# Finding the biaxial strain in the (010) plane that gives Sc3Al4GaN8 (Cm) a chosen volume per atom

Below, the biaxial strain in the (010) plane is varied for Sc3Al4GaN8 (Cm) until its volume per atom lies within 0.030 Å³ of 11.965 Å³. The calculations were done in VASP 6.6.1 with PBEsol. Results can be looked up for the settings -2, -1, 0, +1 and +2 %, but not for any intermediate setting.

The first run, at 0 %, gives 11.844 Å³. At this point the result is too low. It is known that stretching a crystal usually gives it more volume. The search therefore continues with +2 %, and the value becomes 12.138 Å³. The last two runs, joined by a straight line, point to about +0.8 %. The nearest available setting is +1 %. It gives 11.985 Å³. This meets the target within the tolerance. In total the search took three runs.